The aim is to find the biaxial strain in the (0001) plane at which the in-plane stress of Si3SnC2 (P3m1) reaches 4.7 GPa, to within 0.5 GPa. This is determined from calculations with PBE in the unnamed plane-wave code. Calculations are available only at -2.4, -1.2, +1.2 and +2.4 %.

A first run at +1.2 % yields 2.5 GPa. At this stage the result is too low. It is known that more stretching needs more tensile stress, so the search moved to +2.4 %, which gave 4.9 GPa. With 4.9 GPa at +2.4 %, the target of 4.7 GPa is reached. In total, two runs were made. An interpolation between the runs puts the point of exactly 4.7 GPa at roughly +2.30 %.